We seek the share of Si replaced by Pb at which SiGeSn2 (P-4m2) has a lattice parameter a of 6.1586 Å. A deviation of 0.0200 Å is accepted. The lattice parameter a is calculated with PET-OMat-S, using UPET. Only the settings 0, 33.3, 66.7 and 100 % can be computed. Values between them are not available.

The first setting is 66.7 %. It gives 6.4015 Å. So far the value is too high. To learn which way to go, we calculate at 100 % as well. This gives 6.5060 Å. This step took us in the wrong direction. A run at 33.3 %, on the other side, gives 6.2776 Å. The value approached the target without reaching it. We therefore go on to 0 %, which yields 6.1475 Å. This is within the tolerance. No further run is needed. If we interpolate between the runs, exactly 6.1586 Å corresponds to about 2.8 %.